The goal is a strain normal to the plane of -1.711 % for MgZn3O4 (P3m1), with a tolerance of 0.200 %. We vary the biaxial strain in the (0001) plane and calculate each case with PBEsol+D3 in SIESTA. Runs can only be made at -1.6, -0.8, +0.8 and +1.6 %.

A first calculation at +1.6 % gives -2.117 %. Here the result is too low. Since a crystal that is stretched in a plane usually gets thinner across it, we can tell where to look rather than guess. The next run uses -0.8 %, and it yields 0.926 %.

Since the target falls between the values at -0.8 % and +1.6 %, we try +0.8 %, a setting in between. The result is -0.979 %. We have now tried +0.8 % and +1.6 %, which sit next to each other among the settings. Their results lie on either side of -1.711 %, but neither is close enough. The best we can report is +1.6 %, with -2.117 %. A straight line between the two points meets the target at roughly +1.31 %.